Matching a wanted volume per atom within crystals of space group F-43m

Out of 13 crystals of space group F-43m, we want the one with a volume per atom of 19.55 Å³, within 0.40 Å³. Candidates are calculated in turn with WC, using GPAW.

Here is the mean atomic mass of every candidate, which we know beforehand.

| candidate | mean atomic mass (u) |
|---|---|
| TiCu4Ir | 82 |
| Sc4ZnCdO8 | 35 |
| HfSi5N8 | 31 |
| NiCu2Sn | 76 |
| CaGa5 | 65 |
| SiGe6O8 | 39 |
| HfTlIrRu | 169 |
| Fe2CoGe | 61 |
| InNiCu2 | 75 |
| SiSn6O8 | 58 |
| SiPb6O8 | 93 |
| ZnGa4CdO8 | 42 |
| Si5PbN8 | 33 |

In earlier results for crystals of space group F-43m, the volume per atom was mostly larger where the mean atomic mass was higher. This tells us which candidate to try next.

For Fe2CoGe, the first candidate, the volume per atom is 11.32 Å³. The result falls short, so we pick SiPb6O8, whose mean atomic mass is higher at 93 u. We get 19.65 Å³. This is the crystal we were after, found after two runs.